Which of the 12 crystals that contain silicon has a bulk modulus of 116.74 GPa, within 6.00 GPa? To answer this, candidates were calculated one after another with PET-MAD-S 1.6 in UPET 0.3.1.

Earlier calculations provide the volume per atom of each candidate. These are collected in the following table.

```
candidate      structure  volume per atom (Å³)
Si2Sn3Pb3           P3m1                  33.4
CdSiAs2             P3m1                  24.9
K2SiPbTe4           C2/m                  33.6
Zr4Si7Ge              Cm                  17.0
ZnSiN2            P2_1/c                  10.8
SiGePb4C2             Pm                  24.8
SrSiN2            P4/nmm                  12.6
SiGeO4              Cmmm                   8.5
HfTi2TaSi4Ge4       C222                  15.5
Si2P2O            Cmc2_1                  18.6
HfTaSiC              R3m                  14.6
Ti2ZnSi             Pmmm                  14.8
```

Earlier data for crystals that contain silicon suggest that the volume per atom and the bulk modulus vary in opposite directions: where the volume per atom is larger, the bulk modulus is mostly lower. The choice of candidates followed this pattern. The initial candidate was SiGePb4C2, whose bulk modulus came out at 54.54 GPa. To raise the value, a candidate with a smaller volume per atom was selected. Zr4Si7Ge, with 17.0 Å³, gave 113.89 GPa. This crystal thus satisfies the target of 116.74 GPa and concludes the search.